The task is to find which of 12 crystals of space group P-4m2 has a maximum zone-centre phonon frequency without LO shift of 724 cm⁻¹, within 20 cm⁻¹. We calculate the maximum zone-centre phonon frequency without LO shift one candidate at a time with PBEsol in VASP 6.6.1.

Earlier calculations give the mean nearest-neighbour distance of each candidate, as listed below.

| candidate | mean nearest-neighbour distance (Å) |
|---|---|
| ZrSnC2 | 2.19 |
| WSiC2 | 1.94 |
| Al5GaP6 | 2.37 |
| In2SbP | 2.64 |
| Al2Ga2SbAs3 | 2.49 |
| Cs2K3NaTeO2 | 2.70 |
| CdHg3Te4 | 2.82 |
| AlSbAs2 | 2.55 |
| Cs2Pb2Br3Cl3 | 3.09 |
| SiGe2C | 2.14 |
| AlInB2N4 | 1.73 |
| HfTaC2 | 2.10 |

Earlier results show a trend within crystals of space group P-4m2. A larger mean nearest-neighbour distance mostly comes with a lower maximum zone-centre phonon frequency without LO shift, which points to the next candidate.

1. First, SiGe2C yields 569 cm⁻¹.
2. Too low. The next choice is WSiC2, with a smaller mean nearest-neighbour distance of 1.94 Å, and it returns 720 cm⁻¹.

WSiC2 lands at 720 cm⁻¹, within tolerance, and ends the search after two runs.